# Search for a target band gap among crystals that contain silicon

This entry documents a search among 10 crystals that contain silicon for a band gap of 5.19 eV (tolerance 0.20 eV), evaluating candidates individually with PBE0@PBE in GPAW 26.7.0. Prior to these calculations, all structures had been relaxed using PBEsol.

The following table gives the known mean atomic mass for all candidates.

| candidate | mean atomic mass (u) |
|---|---|
| HfSiC2 (Cm) | 58 |
| HfSiGeO6 (P1) | 42 |
| BaSi2PbO6 (Amm2) | 50 |
| Si2GeSn3N8 (Pm) | 43 |
| SnSiO4 (Pmn2_1) | 35 |
| SiO2 (Fd-3m) | 20 |
| Hf3Si3N8 (R3) | 52 |
| Si2PbN4 (Pm) | 46 |
| HfSi2GeSn2N8 (Pm) | 47 |
| Ga4SiO8 (C2/m) | 33 |

The choice of candidate is guided by earlier results for crystals that contain silicon: where the mean atomic mass is higher, the band gap is mostly smaller. Calculated first, HfSi2GeSn2N8 has a band gap of 3.39 eV. This result is too low. A crystal with a lower mean atomic mass is therefore next. This is SnSiO4, with a mean atomic mass of 35 u. It gives 4.61 eV. A linear estimate from the last two results places the target near a mean atomic mass of 29 u. The closest remaining candidate is Ga4SiO8, at 33 u, which yields 5.22 eV. As the result falls within the tolerance, this crystal is the one the search was for.